At which strain along [010] under uniaxial stress does the volume per atom of Ti2NbVO8 (Cmm2) reach 11.56 Å³, within 0.02 Å³? Answered by MACE-MPA-0 calculations in MACE. Only 0, +1.2, +2.4 and +3.6 % are available as settings.

The first setting, +2.4 %, gives 11.45 Å³.

Value too low. Because stretching a crystal usually gives it more volume, the search moves to +3.6 %. Result: 11.55 Å³.

This is within tolerance, and the search ends after two runs.